## ZrHf2TiN4 (P2/m): solving for the biaxial strain in the (001) plane that yields a given density

The question here is at which biaxial strain in the (001) plane the density of ZrHf2TiN4 (P2/m) reaches 10.32 g/cm³, within 0.02 g/cm³. We answer it with PET-OMat-S calculations in UPET. You can choose from -2, -1, 0, +1 and +2 %. Other settings cannot be run.

Running at 0 % first, we obtain 10.09 g/cm³.

The current result is too low. It is known that stretching a crystal usually lowers its density, so the search continues with −2 %. This gives 10.33 g/cm³. The result falls within the tolerance, which completes the search.